For SiSn (Cm), what biaxial strain in the (001) plane gives a mean nearest-neighbour distance of 2.4718 Å within 0.0010 Å? Calculations with PET-OMAD-S, done in UPET, will tell us. Keep in mind that the search is limited to the settings -1.5, -0.75, 0, +0.75 and +1.5 %, because runs can only be carried out at these.

A first run at 0 % returns 2.4831 Å.

The result so far is too high. Since stretching a crystal usually moves its atoms apart, the next setting should lie on the side that corrects this, so we ran −0.75 %, which gave 2.4757 Å.

The last step went the right way, but not far enough, so we go further, to −1.5 %. This gives 2.4688 Å.

We were not able to reach the target within the tolerance. It lies between the results for −1.5 % and −0.75 %, two neighbouring settings, and no setting exists between them. The best we can report is −1.5 %, with 2.4688 Å. A linear estimate places the target of 2.4718 Å at about −1.17 %.